**Finding a crystal with a given formation energy among crystals that contain strontium**

Among 8 crystals that contain strontium, we look for a formation energy of -3.268 eV/atom with a tolerance of 0.070 eV/atom. The formation energy of each candidate is calculated with MACE-MPA-0 in MACE 0.3.16, one at a time.

From earlier calculations, the volume per atom of every candidate is already known:

```
candidate      structure  volume per atom (Å³)
Sr2Sb2S3O2          C2/m                 22.56
SrCu2O2         I4_1/amd                 15.08
SrCaTi2O6         P4/mmm                 12.01
Sr2TaAlO6         P4/mmm                 12.45
Ba3SrHf2O8          Amm2                 16.80
Sr2ZrSnO6           P4mm                 14.34
Ba2SrTi4PbO12     I4/mmm                 12.77
BaSrCuTeO2          P4mm                 21.16
```

To decide which candidate to try, we use what is known about crystals that contain strontium. Earlier results show that those with a larger volume per atom mostly have a higher formation energy.

Candidate 1 is SrCu2O2, with a calculated formation energy of -1.483 eV/atom.

Too high. Following the rule of thumb, we pick SrCaTi2O6, with a smaller volume per atom of 12.01 Å³. The result is -3.264 eV/atom.

The result lies within the tolerance around the target, which makes this crystal the answer to the search.